Target: a mean nearest-neighbour distance of 2.54 Å, within 0.03 Å. Candidates: 10 crystals of space group R-3m. Each is calculated in turn with PBEsol in VASP 6.6.1.

The table lists the known mean atomic mass for each candidate.

```
candidate  mean atomic mass (u)
Ni2PtSi4                  60.69
Fe6PdSn4                  83.30
CaHgO2                    68.17
Cu                        63.55
Cs4PdPt                  138.86
KClF2                     28.14
HfTiC2                    62.59
Hg4SnS5                  108.14
NaAg4Sb2                  99.71
W4C3                     110.20
```

In earlier results for crystals of space group R-3m, mean atomic mass and mean nearest-neighbour distance mostly rise together. A candidate with a higher mean atomic mass is therefore expected to have a larger mean nearest-neighbour distance. First: Cs4PdPt. Result: 3.47 Å. Too high. Next comes CaHgO2, with a lower mean atomic mass of 68.17 u. Result: 2.07 Å. A linear estimate from the last two results gives a mean atomic mass of about 91.90 u. The closest remaining candidate is NaAg4Sb2, with 99.71 u. It gives 2.86 Å. By a straight line through the two latest results, the target lies near a mean atomic mass of 86.93 u. Fe6PdSn4, at 83.30 u, is nearest and gives 2.53 Å. This crystal meets the target of 2.54 Å, and the search ends after four runs.